The aim is to find the pressure at which the volume per atom of AgInTe2 (P-4m2) reaches 34.0 Å³, within 0.1 Å³. Calculations with PET-MAD-S 1.6 in UPET answer this. Only the settings 0, 0.5, 1 and 1.5 GPa were available for the runs.

We begin at 1 GPa. The result is 33.2 Å³. The result so far is too low. It is known that pressure lowers the volume per atom. The next run therefore uses 0 GPa. It gives 34.0 Å³. The tolerance is met, and the search stops after two runs.